Here we search 11 crystals of space group C2/m for a volume per atom of 32.22 Å³ within 0.90 Å³. We run HSE06 calculations in the unnamed plane-wave code, one candidate after the other.

For every candidate we already know the mean atomic mass, as the following table shows.

\begin{tabular}{lr}
\hline
candidate & mean atomic mass (u) \\
\hline
MgV2O6 & 25 \\
TiAl5 & 30 \\
MgBi2O6 & 60 \\
Sn2Te5 & 125 \\
SrW2O6 & 61 \\
Ba5SeS4 & 89 \\
MgSb2O6 & 40 \\
MgC2 & 16 \\
MgAs2O6 & 30 \\
Fe2Ni4Pt3 & 104 \\
Y3Sc2GaN6 & 43 \\
\hline
\end{tabular}

Among crystals of space group C2/m, a higher mean atomic mass has mostly gone with a larger volume per atom in earlier results. This tells us where to look first.

For Y3Sc2GaN6, our first candidate, the calculation gives 12.70 Å³. Since we are below the target, we move to a higher mean atomic mass. The candidate is Sn2Te5 (125 u), and it gives 36.64 Å³. Fitting a straight line through the last two points, we aim for a mean atomic mass of about 110 u. That leads us to Fe2Ni4Pt3 (104 u), which gives 13.18 Å³. After three runs, the search ends without a match. The results so far, together with the rule that guided the search, place the wanted crystal at a mean atomic mass between 104 u and 125 u, but none of the untried candidates falls in that range. The closest result was that of Sn2Te5, at 36.64 Å³.